Determination of the biaxial strain in the (10-10) plane at which SiC (wurtzite) attains a target density

The aim was to find the biaxial strain in the (10-10) plane for which the density of SiC (wurtzite) equals 3.125 g/cm³ to within 0.010 g/cm³. To this end, PBEsol calculations were run with VASP. For this search, computations are limited to the settings -1.2, 0, +1.2 and +2.4 %.

The starting point was 0 %, for which 3.214 g/cm³ was found.

A value that is too high has been obtained up to this point. Since stretching a crystal usually lowers its density, the setting +1.2 % is selected next, and the result is 3.151 g/cm³.

The last step went in the right direction but not far enough. The next run was therefore made further on, at +2.4 %, and gave 3.088 g/cm³.

Between +1.2 % and +2.4 %, which are neighbours among the available settings, the target of 3.125 g/cm³ is passed, but neither of their results falls within the tolerance. The result closest to the target is that of +1.2 %, with 3.151 g/cm³. By a straight line between the two results, the target would be reached at about +1.7 %.